The aim is to find the biaxial strain in the (0001) plane at which ScAgO2 (P6_3/mmc) has an isotopically pure lattice thermal conductivity at 300 K of 21.87 W/(m K), to within 0.20 W/(m K). The runs use PBEsol in Quantum ESPRESSO 7.5. The settings available for the runs are -1, -0.5, 0, +0.5 and +1 %, and no others.

At +0.5 %, the first result is 19.44 W/(m K).

Too low so far. To learn which way to move, we add a run at 0 %, which gives 20.75 W/(m K).

A straight line through the last two runs reaches the target at about -0.43 %. The nearest available setting is -0.5 %, which gives 21.93 W/(m K).

The result matches the target within the tolerance, so we stop here.